Using PBE+D3(BJ) in the unnamed code, the biaxial strain in the (0001) plane is varied until the mean nearest-neighbour distance of NbSbS4 (P-6m2) lies within 0.0010 Å of 2.5798 Å. The available settings were limited to -1, 0, +1 and +2 %.

A first run is made at 0 % and gives 2.5619 Å. With the value too low, the choice of the next setting follows from the fact that stretching a crystal usually moves its atoms apart. It is +1 %, with a result of 2.5705 Å. From a linear estimate through the last two runs, the target lies near +2.1 %, so the next run is at +2 %, the closest setting available. It gives 2.5795 Å. The run at +2 % gives 2.5795 Å, which meets the target of 2.5798 Å, after three runs in all.

All runs described above are listed below in the order in which they were made.

```
strain (%)  mean nearest-neighbour distance (Å)
0                                        2.5619
1                                        2.5705
2                                        2.5795
```